The question for this entry: at which biaxial strain in the (001) plane does the in-plane stress of Si2Ge3SnN8 (Imm2) reach −4.10 GPa, within 0.70 GPa? We answer it with PBEsol calculations in VASP. The setup allows runs at -2, -1, +1 and +2 % and at nothing in between.

The first run, at +1 %, gives 3.56 GPa.

Our last value was too high, and since more stretching needs more tensile stress, we know where to look next. The run at −2 % gives −7.97 GPa.

A straight line through the last two runs reaches the target at about −1.0 %. The nearest setting we can use is −1 %, and it gives −3.84 GPa.

The result lies within the tolerance, and we stop the search at this point.